The goal is a volume per atom of 12.116 Å³ for MgO (wurtzite), with a tolerance of 0.004 Å³, and the setting we vary is the strain along [0001] under uniaxial stress. Each run is a rigid-ion Morse calculation in LAMMPS. The set of possible runs is limited to 0, +0.8, +1.6 and +2.4 %.

We start at 0 % and get 12.060 Å³.

The current value is too low. It is known that stretching a crystal usually gives it more volume. Following that, the next setting is +1.6 %, with a result of 12.115 Å³. That is within the tolerance, so the search ends here, after two runs.